The task was to find a crystal with a longitudinal speed of sound of 13.03 km/s, within 0.20 km/s, among 16 crystals of space group Imm2. Calculations used PBEsol in VASP 6.6.1, one crystal after another.

The mean atomic mass was already known for every candidate. It is listed below.

```
candidate    mean atomic mass (u)
GaIn4P5                     68.39
GaIn2Sb3                   110.77
In2Se2S                     83.93
BeCd2SeS2                   62.82
AlGa2SbAs2                  73.01
YSc3InN5                    40.86
SiGeSn2O8                   38.84
Ga3SbAs2                    80.13
MgZn2Cd2Te5                101.79
Zn3Te2Se                    88.39
Cd3Te2Se                   111.90
Ga2InSbAs2                  87.64
Hg3Te2Se                   155.99
In3AsP2                     80.22
AlB2N3                      15.10
GaIn2AsP2                   72.71
```

The choice followed earlier results for crystals of space group Imm2. In these, the longitudinal speed of sound was mostly lower where the mean atomic mass was higher.

Ga2InSbAs2 was calculated first. The longitudinal speed of sound was 4.24 km/s.

Below the target. A crystal with a lower mean atomic mass was needed. We took AlB2N3 (15.10 u), which gave 13.07 km/s.

The crystal matched the target. We stopped here.